Which of 9 crystals with the Heusler structure that contain indium has a minimum optical phonon frequency of 132.02 cm⁻¹, within 3.00 cm⁻¹? The minimum optical phonon frequency is calculated with PET-MAD-S 1.6 in UPET 0.3.1, one candidate at a time. The mean atomic mass of each candidate is already known and is listed below.

```
candidate  mean atomic mass (u)
LiIn2Pd                    85.8
InCuAu2                   143.1
LiIn2Bi                   111.4
InRu2W                    125.2
Li2MgIn                    38.3
LiIn2Rh                    84.9
LiIn2Pt                   107.9
LiIn2Ge                    77.3
LuInCu2                   104.2
```

Among crystals with the Heusler structure that contain indium, a higher mean atomic mass mostly goes with a lower minimum optical phonon frequency, as earlier results show. The search uses this to pick candidates. For the first candidate, InCuAu2, the result is 70.92 cm⁻¹. The result is too low. With a lower mean atomic mass of 84.9 u, LiIn2Rh is next and gives 138.36 cm⁻¹. Joining the last two results by a straight line gives a mean atomic mass of about 90.4 u. Among those left, LiIn2Pd, at 85.8 u, is nearest. Its result is 114.92 cm⁻¹. Outcome of the search: no crystal found. The guiding rule, applied to the data collected, narrows the mean atomic mass of the wanted crystal to the range from 84.9 u to 85.8 u. No candidate left untried has a mean atomic mass inside it. Closest so far: LiIn2Rh, at 138.36 cm⁻¹.